## A crystal with a chosen electron affinity from among films with (10-10) faces

We seek, among 13 films with (10-10) faces, a crystal with an electron affinity of 4.2 eV to within 0.1 eV. Each candidate is calculated in turn with PBE, using the unnamed code.

Previous calculations have already established the band gap of the candidates, and these values are listed here.

```
candidate             crystal structure              film  band gap (eV)
SiC(10-10)                     wurtzite  16.1 Å, H-capped          2.550
LiMgP(10-10)                      P-62m            17.0 Å          0.448
AlInCu2O4(10-10)                  P-3m1            10.8 Å          0.384
Ge(10-10)                           R-3   9.4 Å, H-capped          0.314
MgCdO2(10-10)                      R-3m             3.6 Å          0.339
Al5InN6(10-10)                     P31m             9.6 Å          2.362
Mg2Zn3SnSe3S3(10-10)               P31m            18.1 Å          1.325
AlGa2In3As3P3(10-10)               P31m             6.2 Å          0.913
Cd6TeSe2S3(10-10)                  P31m            19.5 Å          0.996
V2Tl4O7(10-10)                    P-3m1            15.8 Å          2.714
MgZn3Cd2O6(10-10)                  P31m            15.3 Å          0.973
Cs2BrCl(10-10)                     R-3m             5.9 Å          3.912
CdTe(10-10)                    wurtzite            12.1 Å          1.202
```

Earlier results for films with (10-10) faces show that those with a larger band gap mostly have a smaller electron affinity. This guides the choice among the candidates.

The search starts with Cd6TeSe2S3(10-10), and the result is 4.6 eV.

Being too high, this points towards a larger band gap. The candidate Mg2Zn3SnSe3S3(10-10), with a band gap of 1.325 eV, gives 3.5 eV.

A linear estimate through the last two points gives a band gap of about 1.116 eV for the target. The remaining candidate closest to this is CdTe(10-10), with 1.202 eV, and the calculation gives 4.1 eV.

The value lies within the tolerance, so this is the crystal the search was meant to find.